The question is which of 10 films with (11-20) faces that contain antimony has a minimum direct gap equal to 0.6 eV to within 0.1 eV. Candidates are calculated one after another with r2SCAN, using VASP. The candidates and their mean nearest-neighbour distance, as obtained in earlier calculations:

\begin{tabular}{lrrr}
\hline
candidate & crystal structure & film & mean nearest-neighbour distance (Å) \\
\hline
MgGeSb2(11-20) & P3m1 & 8.9 Å & 2.63 \\
In2SbP(11-20) & P3m1 & 6.7 Å & 2.61 \\
CaZrNi2Sb2(11-20) & R3m & 8.7 Å & 2.56 \\
Al2InSb3(11-20) & P3m1 & 6.7 Å & 2.69 \\
B5SbAs4(11-20) & R3m & 3.4 Å & 1.99 \\
Al4SbAs2P(11-20) & P3m1 & 8.2 Å & 2.42 \\
B3SbAs2(11-20) & P3m1 & 3.5 Å & 2.01 \\
Ga2SbP(11-20) & P3m1 & 8.1 Å & 2.41 \\
Al4GaSb2As3(11-20) & R3m & 8.3 Å & 2.48 \\
AlGa4Sb2As3(11-20) & R3m & 8.3 Å & 2.50 \\
\hline
\end{tabular}

In earlier results for films with (11-20) faces that contain antimony, crystals with a larger mean nearest-neighbour distance mostly had a smaller minimum direct gap, and this is used to direct the search.

1. For In2SbP(11-20), the first crystal calculated, the minimum direct gap comes out as 1.3 eV.
2. The value is too high. Al2InSb3(11-20), with its larger mean nearest-neighbour distance of 2.69 Å, is calculated next and yields 0.6 eV.

The result agrees with the target of 0.6 eV within the tolerance. This crystal is therefore the one sought, found after two runs.